The objective was a volume per atom of 13.953 Å³ (tolerance 0.010 Å³) for CaF2 (fluorite), adjusted through the strain along [110] under uniaxial stress. Runs were done in SevenNet with SevenNet-l3i5. The calculations could be set up at -2, -1, 0, +1 and +2 % and at no other settings.

The search started at +2 %, which gave 14.056 Å³. The last result was too high. The next setting, +1 %, was chosen on the side indicated by the fact that stretching a crystal usually gives it more volume. It gave 14.003 Å³. A linear estimate from the last two results put the target at about +0.1 %. The run was made at 0 %, the closest setting, and gave 13.952 Å³. The tolerance was met, and the search ended here.